Which of 14 crystals of three elements has a bulk modulus of 27.4 GPa, within 6.0 GPa? The bulk modulus is calculated for one candidate at a time with PET-OMAD-S in UPET 0.3.1.

Earlier calculations provide the mean nearest-neighbour distance for every candidate, as shown in the following table.

```
candidate         mean nearest-neighbour distance (Å)
Mg4SnN4 (P-43m)                                 2.090
LuH2Cl (P6/mmm)                                 2.223
Pb2TeS (P4/mmm)                                 3.104
Ga2CS (R3m)                                     2.064
YMo4N5 (P4/mmm)                                 1.935
Si3GeC4 (P-43m)                                 1.901
KCuTe (P6_3/mmc)                                2.886
Hg3SeS2 (P3m1)                                  2.558
NaBiS2 (Cmmm)                                   2.801
SrHg2As2 (P-3m1)                                2.790
Ga2PN (R3m)                                     2.062
CdSO4 (Cmcm)                                    1.612
KLiO (I4/mmm)                                   2.088
HfSi2C3 (Cmc2_1)                                1.930
```

In earlier results for crystals of three elements, the bulk modulus mostly falls as the mean nearest-neighbour distance rises, so that a larger mean nearest-neighbour distance goes with a lower bulk modulus. The candidates are chosen accordingly.

For the first candidate, NaBiS2, the calculation gives 43.3 GPa. Since the value is too high, a candidate with a larger mean nearest-neighbour distance is chosen next. This is KCuTe, whose mean nearest-neighbour distance is 2.886 Å, and its result is 31.0 GPa. That meets the target of 27.4 GPa within the tolerance, and the search stops after two runs.